**Finding the biaxial strain in the (001) plane at which ZnSnAs2 (I-42d) reaches a target in-plane stress**

To determine at which biaxial strain in the (001) plane the in-plane stress of ZnSnAs2 (I-42d) comes to 0.79 GPa (within 0.09 GPa), we performed a series of PBEsol calculations with the unnamed code. Runs can be carried out only at -1, -0.5, +0.5 and +1 %, with no intermediate settings.

A first calculation at +0.5 % gives a value of 0.41 GPa. So far the value is too low. It is known that more stretching needs more tensile stress, and the search therefore continues with +1 %, for which we obtain 0.83 GPa.

With this result inside the tolerance, the search stops, having taken two runs in total. An exact value of 0.79 GPa would correspond, by interpolation, to about +0.952 %.